At which biaxial strain in the (0001) plane does TiAs (P6_3/mmc) have a density of 5.934 g/cm³? Tolerance 0.010 g/cm³. Runs use PET-OMat-S in UPET 0.3.1. We can compute at -2, -1, 0, +1 and +2 % and at no other settings.

First run at 0 %: 5.840 g/cm³. Value too low at this point. Stretching a crystal usually lowers its density, so we try −1 % next. The run gives 5.901 g/cm³. By a straight line through the last two points, the target lies at about −1.5 %. The run at −2 %, the closest setting available, gives 5.960 g/cm³. None of the settings gives a result within the tolerance. The target, 5.934 g/cm³, lies between the results of the neighbours −2 % and −1 %. −2 % is nearest, with 5.960 g/cm³. A straight line between them gives about −1.6 % at the target.

Table of runs, in order:

| strain (%) | density (g/cm³) |
|---|---|
| 0 | 5.840 |
| −1 | 5.901 |
| −2 | 5.960 |